Suppose we need the maximum zone-centre phonon frequency without LO shift of Ga2AsP (Pmn2_1) to be 364.46 cm⁻¹, to within 1.00 cm⁻¹. At which biaxial strain in the (001) plane does that happen? Calculations with r2SCAN in the unnamed plane-wave code can tell us. You cannot pick any value you like here. Runs are possible at -2, -1, 0, +1 and +2 %, and at no other settings.

As a first run, we take 0 %. This gives 370.99 cm⁻¹.

This value is above the target, and one point alone does not show the direction to move. A second run at +1 % gives 365.07 cm⁻¹.

Since this lies within the tolerance, no further runs are needed.